### Screening crystals with the cubic perovskite structure by bulk modulus

The search covers 8 crystals with the cubic perovskite structure. The goal is a bulk modulus within 6.0 GPa of 43.9 GPa, computed with PBEsol in the unnamed code for one candidate after another.

The table lists the shortest interatomic distance of each candidate, taken from earlier calculations.

| candidate | shortest distance (Å) |
|---|---|
| KNiF3 | 2.00 |
| CsSrF3 | 2.37 |
| RbMnF3 | 2.11 |
| SrZrO3 | 2.06 |
| CsPbF3 | 2.41 |
| PbTiO3 | 1.96 |
| CsSnI3 | 3.06 |
| SrVO3 | 1.91 |

Earlier results for crystals with the cubic perovskite structure show that those with a larger shortest interatomic distance mostly have a lower bulk modulus. This guides the choice.

The first calculation, for RbMnF3, gives a bulk modulus of 69.2 GPa. The result lies above the target. A crystal with a larger shortest interatomic distance comes next, CsPbF3 (2.41 Å), and gives 44.5 GPa. With this result, the crystal fits the target of 43.9 GPa, and no further candidates are needed. The search took two runs.